Problem: which of 13 crystals of space group Cm has a bulk modulus of 71.48 GPa, within 6.00 GPa? The bulk modulus is calculated with PET-MAD-S 1.6 in UPET 0.3.1, one candidate at a time. For each candidate, the mean nearest-neighbour distance is already available from previous calculations:

```
candidate,mean nearest-neighbour distance (Å)
La2Ga3Ir2Sb3,2.6460
Al4SbAs2P,2.4452
Li4GeCS6,2.0858
Zr4SiGe7,2.6675
Zn4HgSe2S3,2.3873
LaAl2GaSb4,2.7098
Zr3HfC2N2,2.3012
In4SbP2N,2.4047
Si5PbC6,1.9089
ScAlIn2N4,2.0077
Al3B5As8,2.0684
Y3ScGa2N6,2.0637
Al3Ga3P2N4,1.9912
```

The choice is guided by earlier results for crystals of space group Cm: in these, a larger mean nearest-neighbour distance mostly comes with a lower bulk modulus.

The search begins with Si5PbC6, which gives 194.22 GPa. The last result is too high, so the next candidate has a larger mean nearest-neighbour distance: Al4SbAs2P, with 2.4452 Å. It gives 64.65 GPa. From the last two results, a straight line places the target near a mean nearest-neighbour distance of 2.4169 Å. Nearest among those left: In4SbP2N (2.4047 Å). Result: 68.05 GPa. This is the crystal that was looked for. The search took three runs.